Here it is shown how the pressure can be found at which the linear thermal expansion coefficient at 300 K of ZnSe (zinc blende) equals 4.8 ×10⁻⁶/K to within 0.1 ×10⁻⁶/K. Each run is a calculation with PBEsol in VASP. Runs are restricted to a fixed set of settings, namely 0, 1, 2 and 3 GPa.

At 0 GPa, the first run gives 7.1 ×10⁻⁶/K. The first run was made at an end of the range, and the value obtained was too high. Only the settings on one side therefore remain, so 2 GPa is tried next. It gives 5.5 ×10⁻⁶/K. A linear estimate from the last two runs puts the target at about 2.9 GPa. Since the nearest setting that can be used is 3 GPa, the next run is made there. It gives 4.8 ×10⁻⁶/K. The difference from the target, 4.8 ×10⁻⁶/K, is now within the tolerance, so the search can be ended.